# The thickness of a hydrogen-capped film with (001) faces at which Ge (diamond) reaches a chosen ionisation energy

The question was at which thickness of a hydrogen-capped film with (001) faces the ionisation energy of Ge (diamond) comes to 4.706 eV, within 0.020 eV. I answered it by calculations with PBEsol in VASP 6.6.1. Runs are possible only at the following settings: 5.7, 7.1, 8.5 and 10 Å.

The calculation at 5.7 Å, the first of the series, gave 5.095 eV. With the extreme setting of the first run giving too high a result, every remaining candidate lay on a single side of it. Of these, 8.5 Å was tried next, and the calculation returned 4.790 eV.

The value moved toward the target without reaching it. Continuing in the same direction, the run at 10 Å gave 4.705 eV. As this is within the tolerance, no further runs were needed. The search took three runs in total.